Using SIESTA 5.4.2 with PBE, we look for the biaxial strain in the (001) plane at which the in-plane stress of Cs2KInI6 (Fm-3m) comes to 0.442 GPa, to within 0.090 GPa. Runs are possible only at -2.4, -1.2, +1.2 and +2.4 %.

First run: +2.4 %, giving 0.754 GPa. The value so far is too high. Since more stretching needs more tensile stress, the next run moves to +1.2 %, which gives 0.403 GPa. The target of 0.442 GPa is met within the tolerance, and the search is complete after two runs. For exactly 0.442 GPa, interpolation gives about +1.33 %.